We have 14 films that contain phosphorus and want one whose electron affinity is 4.059 eV, give or take 0.040 eV. We calculate the electron affinity for one candidate after another with PBEsol in the unnamed plane-wave code. Here is the band gap for each candidate, taken from earlier calculations.

| candidate | crystal structure | film | band gap (eV) |
|---|---|---|---|
| In5Bi2P3(100) | I-4m2 | 8.8 Å | 0.2 |
| AlBP2(010) | Cm | 6.6 Å | 0.9 |
| AlGa3PN3(010) | Cm | 5.0 Å | 1.3 |
| AlGa2In2P5(010) | Cm | 7.9 Å | 1.2 |
| In3AsP2(010) | Imm2 | 12.6 Å | 0.8 |
| Al4SbAsP2(11-20) | R3m | 10.0 Å | 0.3 |
| Al2In2P3N(11-20) | P3m1 | 5.8 Å | 1.1 |
| GaSbP2(010) | Ima2 | 9.6 Å | 0.5 |
| AlGaInP3(11-20) | P3m1 | 4.0 Å | 1.9 |
| Al2GaAsP2(010) | Imm2 | 3.9 Å | 1.9 |
| Al2GaIn2P5(11-20) | R3m | 4.0 Å | 1.9 |
| Sr2ZnBiP(010) | P2_1/m | 4.5 Å | 1.1 |
| AlIn2P3(010) | Imm2 | 6.1 Å | 0.6 |
| Al3In2P5(100) | Imm2 | 4.0 Å | 2.0 |

For films that contain phosphorus, earlier results tell us something useful: when the band gap is larger, the electron affinity is mostly smaller. So we let the band gap steer the search. We try AlIn2P3(010) first and find 4.682 eV. The result is above the target, so we go for a larger band gap. With AlGa3PN3(010), at 1.3 eV, we get 4.066 eV. That matches what we want, so this crystal is our answer.